**Biaxial strain in the (0001) plane and the in-plane stress of LaCo5 (P6/mmm)**

The question addressed here is at which biaxial strain in the (0001) plane the in-plane stress of LaCo5 (P6/mmm) comes to -3.42 GPa, allowing a deviation of 0.30 GPa. Calculations with PBE, run in VASP, are used to answer it. The settings available for runs are -2, -1, +1 and +2 %, and each run uses exactly one of them.

The search begins at +1 %, where the result is 1.38 GPa. The value so far was too high, and since more stretching needs more tensile stress, the search moved to -2 %, which gave -3.55 GPa. This meets the target of -3.42 GPa within the tolerance, and the search stopped after two runs in total.